## Adjustment of strain along [100] under uniaxial stress to reach the required density of BaSrTi2O6 (P4/mmm)

For BaSrTi2O6 (P4/mmm), the strain along [100] under uniaxial stress is varied until the density equals 5.40 g/cm³ within 0.01 g/cm³. Each run is an RPBE calculation in SIESTA. Calculations can be carried out for -2.4, -1.2, 0, +1.2 and +2.4 % only, and at no other setting.

The first run, at +2.4 %, gives 5.29 g/cm³. Value so far: too low. Known behaviour: stretching a crystal usually lowers its density. Next setting: 0 %, result 5.36 g/cm³.

The last two runs, joined by a straight line, give an estimate of about -1.4 %. The next run is at -1.2 %, the nearest setting available, and gives 5.40 g/cm³. This is within tolerance of the target, and the search ends.